Among 10 crystals that contain palladium, a crystal is sought whose Sommerfeld coefficient is 1.96 mJ/(K²·mol of atoms), to within 0.10 mJ/(K²·mol of atoms). For this purpose the Sommerfeld coefficient is calculated candidate by candidate with PBEsol+DMFT using w2dynamics 1.1.5 on the bands of Quantum ESPRESSO 7.5. Prior to these calculations, the structures had been relaxed with r2SCAN. The DMFT results are for the paramagnetic state at 600 K. The table below lists the quasiparticle mass enhancement of the candidates, as obtained in earlier calculations.

| candidate | structure | mass enhancement |
|---|---|---|
| Pd4W | I4/m | 1.029 |
| PdPt3Se8 | R-3 | 1.016 |
| In7Au4Pd | P-43m | 1.005 |
| AlPd7 | Fm-3m | 1.158 |
| InAu2Pd | I-4m2 | 1.010 |
| Co6NiPd | Pmm2 | 2.423 |
| InCuPd2 | Heusler | 1.014 |
| PdPt3Si4 | Pm | 1.003 |
| PdPtTe4 | P-3m1 | 1.012 |
| Cu2PdPtO4 | P2/m | 2.062 |

Earlier results for crystals that contain palladium show that those with a larger quasiparticle mass enhancement mostly have a larger Sommerfeld coefficient. This is used to guide the choice of candidates.

1. The search begins with InAu2Pd, and its Sommerfeld coefficient is found to be 0.86 mJ/(K²·mol of atoms).
2. To raise the result, a crystal with a larger quasiparticle mass enhancement is required, and AlPd7, with 1.158, is selected. It gives 2.98 mJ/(K²·mol of atoms).
3. A straight line through the last two results places the target at a quasiparticle mass enhancement of about 1.087. Of the candidates left, Pd4W comes nearest, with 1.029, and it gives 1.95 mJ/(K²·mol of atoms).

This crystal meets the target of 1.96 mJ/(K²·mol of atoms) within the tolerance and is thus the one that was sought. The search required three runs.